**Reaching a chosen lattice parameter a in Y (hcp) by adjusting share of Y replaced by Hf**

The question here concerns Y (hcp): what share of Y replaced by Hf brings its lattice parameter a to 3.1728 Å, give or take 0.0200 Å? Calculations with PBEsol, carried out in GPAW, provide the answer. In answering it, we can draw only on calculations at 0, 25, 50, 75 and 100 %, the settings at which runs are possible.

The search opens with a run at 25 %, and the result is 3.4621 Å. The result is too high, but a single run leaves the direction open. A second calculation at 75 % gives 3.2450 Å.

A straight line through the last two runs reaches the target at about 92 %. The nearest available setting is 100 %, and there the result is 3.1652 Å. With this result inside the tolerance, the search stops, having taken three runs in total.